Screening of crystals that contain germanium for a target minimum direct gap

From a set of 11 crystals that contain germanium, a crystal with a minimum direct gap of 0.89 eV, within 0.04 eV, is to be found by successive MS2 calculations with GPAW.

Earlier calculations provide the volume per atom of every candidate, and these values are collected below.

```
candidate         structure  volume per atom (Å³)
SrGeO3     cubic perovskite                11.130
SiGe5                  P3m1                22.328
Mg2Ge          antifluorite                21.547
SiGe                  P-3m1                21.342
BeGeAs2               I-42d                19.700
BaAlGeH                P3m1                21.344
SiGeSn2               P-4m2                27.716
ScAuGe         half-Heusler                20.008
TiPdGe         half-Heusler                17.085
SiGe                   Pmna                21.363
SiGeO4                F-43m                19.187
```

For crystals that contain germanium, it is known from earlier results that the minimum direct gap is mostly smaller where the volume per atom is larger. This relation is applied when candidates are chosen.

A value of 1.37 eV is obtained for BeGeAs2, the first candidate. A larger volume per atom is sought next because the value is too high, and SiGe (Pmna), with a volume per atom of 21.363 Å³, gives 0.89 eV. This result is within the tolerance, so this crystal was identified as the one sought.